Setting the volume per atom of Cd4TeSe3 (Pmm2) by adjusting the share of Se replaced by S

Problem: find the share of Se replaced by S for which the volume per atom of Cd4TeSe3 (Pmm2) is 29.340 Å³, within 0.100 Å³. Method: calculations with PBEsol, carried out in GPAW. The available settings are 0, 33.3, 66.7 and 100 %, and no other values can be run.

Starting at 66.7 %, we obtain 27.565 Å³. Too low so far. To learn which way the value moves, we make a second run at 0 %, which gives 29.376 Å³. The search is therefore complete after two runs, with the result within the tolerance.